### Screening crystals of space group Fmmm that contain boron by density of states near the Fermi level

The question was which of 8 crystals of space group Fmmm that contain boron has a density of states near the Fermi level of 0.72 states/eV per atom, within 0.01 states/eV per atom. The density of states near the Fermi level had to be calculated with PBE in Quantum ESPRESSO 7.5 for one candidate at a time.

For each candidate, the mean nearest-neighbour distance has been calculated previously and is given in the following table.

| candidate | mean nearest-neighbour distance (Å) |
|---|---|
| ReWB | 2.3654 |
| NbReB | 2.3890 |
| TiReB | 2.3459 |
| FeCoB | 2.1323 |
| FePtB | 2.2901 |
| FeNiB | 2.1352 |
| MnFeB | 2.1427 |
| TaReB | 2.3916 |

For crystals of space group Fmmm that contain boron, earlier results indicate that the density of states near the Fermi level is mostly lower where the mean nearest-neighbour distance is larger. The choice of candidates followed this.

The first candidate was ReWB, for which the density of states near the Fermi level came out as 0.56 states/eV per atom. The result being too low, the next candidate was TiReB, which has a smaller mean nearest-neighbour distance (2.3459 Å). It gave 0.42 states/eV per atom. Against the rule of thumb, TiReB took the value away from the target, which shows that the mean nearest-neighbour distance is not all that counts. The search continued from there. As the value was too low, I moved to FeCoB, whose mean nearest-neighbour distance of 2.1323 Å is smaller. It gave 0.72 states/eV per atom. The search can stop here, as this crystal matches the target value, 0.72 states/eV per atom.